### Finding a crystal with a chosen band gap among crystals that contain tin

We have 9 crystals that contain tin and want the one whose band gap is 0.401 eV, give or take 0.070 eV. Each candidate is calculated separately with rSCAN in VASP 6.6.1. The crystal structures were relaxed beforehand with PBE, not with the method used for these values.

The table below gives the known mean atomic mass of each candidate.

| candidate | mean atomic mass (u) |
|---|---|
| Ge5SnN8 (Pm) | 42 |
| HfSnPb2O6 (P4/mmm) | 81 |
| CuAg5Sn2 (Pmm2) | 105 |
| MnZnNiSn (P4mm) | 74 |
| SnBi2Te2S2 (I-4m2) | 122 |
| CdSn2Te2Se (P3m1) | 114 |
| Ge4Sn2Te4SeS (Pm) | 96 |
| BaSn2PbO6 (Amm2) | 68 |
| Au5PdSn2 (Pmm2) | 166 |

A rule of thumb from earlier work on crystals that contain tin: where the mean atomic mass is higher, the band gap is mostly smaller. This guides the choice here.

The calculation for BaSn2PbO6, the first candidate, gives 1.271 eV. We are above the target, so I chose Ge4Sn2Te4SeS, which has a higher mean atomic mass (96 u). The calculation gives 0.646 eV. A linear estimate from the last two results suggests a mean atomic mass of about 107 u. Among those left, CuAg5Sn2 is closest with 105 u. Its result is 0.000 eV. Result after three runs: no crystal found. What we computed and the rule behind the search both point to a mean atomic mass between 96 u and 105 u for the crystal we are after. Every untried candidate falls outside that range. The closest was Ge4Sn2Te4SeS, at 0.646 eV.